Worked example: finding the biaxial strain in the (001) plane at which YGaH2O4 (Pm) reaches a chosen density

In this exercise we ask at which biaxial strain in the (001) plane the density of YGaH2O4 (Pm) reaches 4.895 g/cm³, within 0.009 g/cm³. We answer it with PET-MAD-S 1.6 calculations in UPET 0.3.1. For this exercise, a calculation can be done at -3, -2, -1 and 0 %, but not in between or beyond these values.

Our first try is at 0 %, and it comes out at 4.835 g/cm³.

So far the result is too low. Here it helps that stretching a crystal usually lowers its density. Following that, we move to -1 %, which gives 4.890 g/cm³.

This is within the tolerance, so the search ends here.